# Finding the biaxial strain in the (001) plane that gives YScGa4N6 (Cm) the desired band gap

The search described below seeks the biaxial strain in the (001) plane at which YScGa4N6 (Cm) has a band gap of 2.632 eV, within 0.020 eV, with every run done with PBE in Quantum ESPRESSO 7.5. Runs are available at -2.4, -1.2, 0, +1.2 and +2.4 % and at no other settings, which means the setting in question can only be one of these.

The first run, at 0 %, gives 2.564 eV. The result falls short of the target, and a second point is needed to tell which way to move. At -2.4 %, the value is 2.690 eV. A straight line through the last two runs reaches the target at about -1.3 %, so the nearest available setting, -1.2 %, is taken next and gives 2.632 eV. The result is within the tolerance of the target, which concludes the search.